Reaching a chosen density in Si3Ge7 (R3m) by adjusting biaxial strain in the (0001) plane

The question here concerns Si3Ge7 (R3m): what biaxial strain in the (0001) plane brings its density to 4.37 g/cm³, give or take 0.02 g/cm³? Calculations with PET-MAD-S 1.6, carried out in UPET 0.3.1, provide the answer. The calculations, however, can only be carried out at -3, -1.5, 0, +1.5 and +3 %, and at no other settings.

The search opens with a run at 0 %, and the result is 4.48 g/cm³.

The result up to this point is too high. It is known that stretching a crystal usually lowers its density, so the setting has to be shifted accordingly, and with +1.5 % the calculation gives 4.38 g/cm³.

This meets the target of 4.37 g/cm³ within the tolerance, and so the search is finished.